The question addressed here is at which thickness of a film with (10-10) faces the density of states near the Fermi level of Ru (hcp) comes to 1.292 states/eV per atom within 0.020 states/eV per atom. Calculations with PBE in VASP provide the answer. Runs can be carried out at 4.7, 9.4, 14.1 and 18.8 Å, and at no other setting.

The search begins at 18.8 Å, where the result is 1.106 states/eV per atom.

The value from the first run, made at the end of the available range, is too low. The search accordingly moves to the settings that remain on one side, beginning with 14.1 Å, which gives 1.288 states/eV per atom.

With the result inside the tolerance, the search is complete after two runs.